## Matching a target density within a set of crystals of space group R-3

The question here is which of 12 crystals of space group R-3 has a density of 7.6 g/cm³ to within 0.1 g/cm³. We calculate the density candidate by candidate with r2SCAN+rVV10, using the unnamed plane-wave code.

We start from the mean atomic mass, known in advance for all candidates:

```
candidate   mean atomic mass (u)
ScGaO3                        33
La2MnZnO6                     49
AgBiP2Se6                     85
Mg6TeSeO12                    27
FeBr3                         74
La2TiPbO6                     63
MnNiO3                        32
NiAuF6                        46
Ni2PtSe6                      87
MgGeO3                        29
La2MnCdO6                     54
Ba2LaTaO6                     69
```

Earlier work on crystals of space group R-3 shows that their mean atomic mass and density mostly rise together: a higher mean atomic mass tends to mean a higher density. This informs our choice.

Calculating Ba2LaTaO6 first, we find a density of 7.2 g/cm³.

The result falls short of the target, which points to a higher mean atomic mass. We therefore take FeBr3 (74 u) and obtain 4.5 g/cm³.

Against expectation, the value for FeBr3 moved away from the target, so the mean atomic mass is only part of the picture. We continue nonetheless. Since the value is too low, the next candidate should have a higher mean atomic mass. We chose Ni2PtSe6, with 87 u, and found 7.7 g/cm³.

That result lies within the tolerance, which makes this crystal the one sought. The search took three runs in total.